Calculations with PBE, run in VASP, are used here to find the strain along [001] under uniaxial stress that brings the band gap of TiO2 (I4_1/amd) to 2.00 eV within 0.01 eV. Runs are possible at -2.25, -1.5, -0.75 and 0 %, and at no other settings.

The first run, at 0 %, gives 2.10 eV. With the first run at a limit of the range and its value too high, the remaining candidates all lie on one side. Trying -1.5 % next gives 2.03 eV. By a linear estimate from the last two runs, the target lies near -2.14 %. The run at -2.25 %, the nearest setting available, gives 2.00 eV. This lands close enough to the target of 2.00 eV, and the search stops there.